Target volume per atom: 14.357 Å³, within 0.400 Å³. Candidates: 13 crystals that contain scandium. Calculated one by one, MACE-MPA-0, MACE. Mean atomic mass for all candidates, known beforehand:

```
candidate,mean atomic mass (u)
MgSc4ZnSe8 (F-43m),64
YScInN3 (Imm2),48
LaScIn2O6 (P-6m2),51
ScSn2BiO6 (P4/mmm),59
ScAl3Cu2O8 (R-3m),27
Sc2AlIn3N6 (P1),45
Sc2AlGa (Cmmm),47
LuScTa2O8 (I-4m2),59
Y2ScAlN4 (R3m),38
Sc2Zn2AlGaO8 (Pm),32
Sc3AlN4 (P-43m),27
ScBiSO2 (I4mm),64
Sc4Al3N7 (R3m),26
```

Earlier results on crystals that contain scandium: mean atomic mass and volume per atom mostly rise together. A higher mean atomic mass usually means a larger volume per atom. This guides which candidate to try.

Sc3AlN4 first. Result: 13.651 Å³. Too low a result points to a higher mean atomic mass, and Sc2Zn2AlGaO8, at 32 u, is calculated next, yielding 11.416 Å³. Result for Sc2Zn2AlGaO8 went the wrong way. Mean atomic mass alone does not decide it. Continuing. Under target, so higher mean atomic mass next. Candidate Sc2AlIn3N6, mean atomic mass 45 u. Result: 14.553 Å³. This is the crystal we were looking for. The search ends.